Calculations with r2SCAN, carried out in VASP 6.6.1, were used to determine the pressure at which the minimum direct gap of Zr3HfO8 (Pmmm) equals 3.988 eV within 0.007 eV. Prior to these calculations, all structures had been relaxed using PBE. Results exist for the settings 0, 3, 6 and 9 GPa only. Intermediate settings were not computed.

Starting at 0 GPa, the value obtained is 3.894 eV. A value that is too low at the outermost setting leaves only one direction open. This was the outcome of the first run, and the search continued with 6 GPa, which gave 3.968 eV.

From the last two points, a linear estimate puts the target at roughly 7.6 GPa. The nearest setting is 9 GPa, where the result is 4.003 eV. No setting meets the tolerance. The target of 3.988 eV lies between the results for the neighbouring settings 6 GPa and 9 GPa, but neither is close enough. The closer of the two is 9 GPa, with 4.003 eV. A straight line between the two results reaches the target at about 7.7 GPa.